The aim of this part of the work was to locate the share of Se replaced by S for which the maximum zone-centre vibration frequency of BeSe (zinc blende) equals 660 cm⁻¹ within a tolerance of 1 cm⁻¹. The calculations were carried out with PBEsol in Quantum ESPRESSO 7.5. Since runs are possible only at 0, 25, 50, 75 and 100 %, the answer is restricted to these values.

The first calculation, at 25 %, gives 626 cm⁻¹.

As this falls short of the target and the direction of the dependence was not yet known, we made a second run at 75 % and obtained 660 cm⁻¹.

The result is thus within the tolerance, and the search concluded after two runs in total.